Biaxial strain in the (0001) plane as a control parameter for the volume per atom of Si (P6_3/mmc)

It is to be determined at which biaxial strain in the (0001) plane the volume per atom of Si (P6_3/mmc) reaches 20.21 Å³, within 0.10 Å³. This is answered by calculations with PBEsol in Quantum ESPRESSO. The available settings are limited to 0, +1.5, +3 and +4.5 %, and no runs are possible at other values.

At +4.5 %, a value of 21.56 Å³ is obtained in the first run. So far the result is too high. It is known that stretching a crystal usually gives it more volume. The search is therefore moved to +1.5 %, and 20.52 Å³ is obtained. A linear estimate places the target at about +0.6 %. Since 0 % is the nearest setting available, the next run is made there, with a result of 20.02 Å³. The search ends without a match. Between 0 % and +1.5 %, which are neighbours among the available settings, the target of 20.21 Å³ is crossed, yet both results fall outside the tolerance. 0 % comes closest, giving 20.02 Å³. Linear interpolation places the target at about +0.6 %.